AM05 calculations in Quantum ESPRESSO, one candidate at a time, are used to find which of 12 crystals of space group I4/mmm reaches a band gap of 1.076 eV within 0.100 eV.

Earlier calculations give the mean nearest-neighbour distance of each candidate:

| candidate | mean nearest-neighbour distance (Å) |
|---|---|
| BaCu2S2 | 2.53 |
| La2MgO4 | 2.12 |
| WSi2 | 2.60 |
| Sn | 3.25 |
| CaCu2S2 | 2.49 |
| Sc2SeO2 | 2.27 |
| Pd | 2.68 |
| CaC2 | 1.69 |
| Y2MgO4 | 2.03 |
| In | 3.27 |
| SrCu2S2 | 2.51 |
| Bi2SeO2 | 2.51 |

Earlier results for crystals of space group I4/mmm show that a larger mean nearest-neighbour distance mostly goes with a smaller band gap, which guides the choice.

The first candidate, Bi2SeO2, gives 0.426 eV. The result falls short of the target. Next is Sc2SeO2, with a smaller mean nearest-neighbour distance of 2.27 Å, which yields 1.134 eV. This crystal meets the target of 1.076 eV, ending the search after two runs.